Calculations with PBEsol in Quantum ESPRESSO 7.5, one candidate at a time, are used to find which of 9 crystals of space group C2/m that contain platinum has a net spin moment per atom of 1.56 μB, allowing 0.04 μB. Earlier calculations already provide the density of states near the Fermi level of each candidate, listed in the table below.

```
candidate,DOS within 0.2 eV of the Fermi level (states/eV per atom)
Ni2PdPt,1.481
CoPt,1.038
Co2NiPt3,1.074
Fe4Ni3Pt,0.599
Ni6Pt,1.607
Ni5Pt,1.601
Co2NiPt,1.040
Fe2PdPt,0.809
Co2PdPt,1.044
```

Past results for crystals of space group C2/m that contain platinum suggest that a higher density of states near the Fermi level mostly comes with a smaller net spin moment per atom. The search leans on that tendency when picking candidates.

For Ni2PdPt, the first crystal tried, the result is 0.52 μB. That is too low, so the next candidate should have a lower density of states near the Fermi level: Fe4Ni3Pt, with 0.599 states/eV per atom. It gives 1.61 μB. Since the value is above the target, the search moves to a crystal with a higher density of states near the Fermi level, namely Fe2PdPt (0.809 states/eV per atom), which gives 1.58 μB. This is within the tolerance of the target value, so this crystal is the answer.